Solution: choosing the pressure that gives GaAlN2 (P-4m2) its wanted lattice thermal conductivity at 300 K

The task is to find the pressure at which GaAlN2 (P-4m2) has a lattice thermal conductivity at 300 K of 150 W/(m K), within 3 W/(m K). The runs use PET-OMAD-S in UPET 0.3.1. At settings other than 0, 4, 8, 12 and 16 GPa, no runs are possible.

A first calculation at 0 GPa yields 130 W/(m K).

Result of the first run: too low, at an extreme setting. That leaves the settings on one side only. Next: 4 GPa, which gives 148 W/(m K).

Since this lies within the tolerance of the target value, no further runs are needed.